**Searching crystals of three elements for a chosen minimum direct gap**

The task is to find a crystal with a minimum direct gap of 1.51 eV, within 0.09 eV. There are 12 crystals of three elements to choose from. We calculate them one by one with PBE+D3(BJ) in GPAW 26.7.0. The atomic positions and cells had been relaxed with LDA before these runs. For each candidate we already know the mean atomic mass:

| candidate | mean atomic mass (u) |
|---|---|
| ZnSnP2 (I-42d) | 61.51 |
| Cd4PbSe5 (Imm2) | 105.17 |
| BiSeCl (Pnma) | 107.80 |
| GaAlP2 (P3m1) | 39.66 |
| CaSnO3 (cubic perovskite) | 41.36 |
| Al2SbAs (P3m1) | 62.66 |
| CaSnO3 (Amm2) | 41.36 |
| CaSnO3 (R3m) | 41.36 |
| LiAsSe2 (Cm) | 59.95 |
| Hg4PbSe5 (Imm2) | 140.44 |
| BiSeBr (Pnma) | 122.62 |
| BiSeI (Pnma) | 138.28 |

The mean atomic mass helps us here. In earlier results for crystals of three elements, crystals with a higher mean atomic mass mostly had a smaller minimum direct gap. The first candidate is Hg4PbSe5. Its minimum direct gap comes out as 0.79 eV. The result is too low. A crystal with a lower mean atomic mass should help. We choose BiSeCl, at 107.80 u, and get 1.71 eV. Linear estimate puts the mean atomic mass at about 114.90 u, so BiSeBr (122.62 u) is next. It gives 1.61 eV. A linear estimate through the two most recent results gives a mean atomic mass of about 137.44 u. Of the candidates still available, BiSeI lies nearest at 138.28 u, and its result is 1.50 eV. This is the crystal we want. It took four runs to find it.